This entry records a search for the strain along [010] under uniaxial stress at which NbVW2 (P2/m) has a uniaxial stress of 3.26 GPa, to within 0.40 GPa. All runs use PBE in the unnamed code. It should be recorded that runs were possible at -2.4, -1.2, +1.2 and +2.4 % and at no other settings.

The series began at +2.4 %, with a result of 3.96 GPa. It is known that more stretching needs more tensile stress. As the present value is too high, the search moved to -1.2 %, which gave -2.47 GPa. The runs at -1.2 % and +2.4 % fall on either side of the target. The next calculation, at +1.2 %, gave 2.07 GPa. No available setting gives a result within the tolerance. The two settings on either side of the target of 3.26 GPa are +1.2 % and +2.4 %, and the closer of them is +2.4 %, which gave 3.96 GPa. Linear interpolation between their results indicates a setting of about +2.0 %.